This search runs through 9 crystals that contain chlorine one at a time, calculating the effective hole mass with LDA in Quantum ESPRESSO, until one gives 0.41 mₑ within 0.10 mₑ. Structural relaxation was done in advance, with PBE+D3(BJ).

Each candidate has a minimum direct gap from earlier calculations. These are listed below.

| candidate | minimum direct gap (eV) |
|---|---|
| HfTi3N4Cl4 (Cmm2) | 0.74 |
| Cu2ICl (P4mm) | 0.79 |
| HfNCl (R-3m) | 2.46 |
| Zr2BrN2Cl (R3m) | 2.02 |
| ZrNCl (R-3m) | 2.07 |
| K2CaH2Cl2 (P4/mmm) | 3.18 |
| Cs2CaH2Cl2 (P4/mmm) | 3.57 |
| LaNbN2Cl2 (R3m) | 1.84 |
| ZrTi3N4Cl4 (Cmm2) | 0.75 |

The choice of the next candidate follows a trend from earlier results for crystals that contain chlorine: where the minimum direct gap is larger, the effective hole mass is mostly larger as well.

The calculation for Zr2BrN2Cl comes first and yields 0.97 mₑ.

Since the value is above the target, the search moves to a smaller minimum direct gap. LaNbN2Cl2, at 1.84 eV, yields 2.94 mₑ.

Contrary to the rule of thumb, LaNbN2Cl2 lies further from the target. Factors other than the minimum direct gap play a part. The search goes on. Since the value is above the target, the search moves to a smaller minimum direct gap. HfTi3N4Cl4, at 0.74 eV, yields 0.35 mₑ.

This crystal is the one sought, and the search stops after three runs.